Looking through crystals that contain potassium for the right minimum direct gap

The question was which of 12 crystals that contain potassium had a minimum direct gap of 2.336 eV, within 0.200 eV. We calculated the minimum direct gap one candidate at a time, with r2SCAN in VASP.

From earlier calculations we already had the volume per atom of each candidate, listed below.

```
candidate          volume per atom (Å³)
K2SeBr6 (Fm-3m)                   32.02
KZn4As3 (P4/mmm)                  21.74
K2CuSbBr6 (Fm-3m)                 31.63
KNa2InF6 (Fm-3m)                  18.22
KCaZrTaO6 (F-43m)                 13.38
K3Na3Bi2 (P-6m2)                  38.17
Rb2KAsF6 (Fm-3m)                  18.68
K2WOF4 (Cmcm)                     17.12
K5AgSe3 (P-62m)                   36.47
KAuSe (Cmcm)                      30.05
KLiCdTe2 (I-4m2)                  31.54
KClO3 (P2_1/m)                    16.87
```

Earlier results for crystals that contain potassium showed that those with a larger volume per atom mostly had a smaller minimum direct gap. We used that to guide the choice.

First up was KClO3. Its minimum direct gap was 6.009 eV. With the result above the target, we chose K2SeBr6, which had a larger volume per atom at 32.02 Å³, and got 2.249 eV. That matched the target of 2.336 eV, and the search ended after two runs.